# Choosing among crystals that contain titanium by their formation energies

Among 15 crystals that contain titanium, we look for one with a formation energy within 0.05 eV/atom of −0.69 eV/atom. Calculations with AM05 in VASP 6.6.1 are run for one candidate at a time.

We begin from earlier calculations, which give the following mean nearest-neighbour distance for the candidates.

| candidate | mean nearest-neighbour distance (Å) |
|---|---|
| Zr3TiN4 (Pm-3m) | 2.2413 |
| TiAlCuPt (F-43m) | 2.6342 |
| TiAs (rock salt) | 2.5588 |
| TiNiSb (half-Heusler) | 2.5404 |
| TiNbRu2 (P4/mmm) | 2.6488 |
| TiPd (CsCl type) | 2.7103 |
| ZrTiWSi6 (P2) | 2.5450 |
| TiTaMo2 (P4mm) | 2.7123 |
| TiAlNiCu (F-43m) | 2.5499 |
| Ti3Cu4 (I4/mmm) | 2.5617 |
| HfTi3 (Pmmm) | 2.8515 |
| Ti2NbGe6 (C222) | 2.6512 |
| Ti3Mn3Sn2 (P-6m2) | 2.6498 |
| TiNiSi2 (Pmn2_1) | 2.3960 |
| TiNb2N3 (P-3m1) | 2.1461 |

The choice is guided by earlier results for crystals that contain titanium, in which a larger mean nearest-neighbour distance mostly comes with a higher formation energy.

1. We begin with TiPd. Its formation energy comes out as −0.46 eV/atom.
2. Since the value is too high, we choose TiAlCuPt, whose mean nearest-neighbour distance is smaller, at 2.6342 Å. Its result is −0.71 eV/atom.

This is the crystal we were looking for, so the search ends here.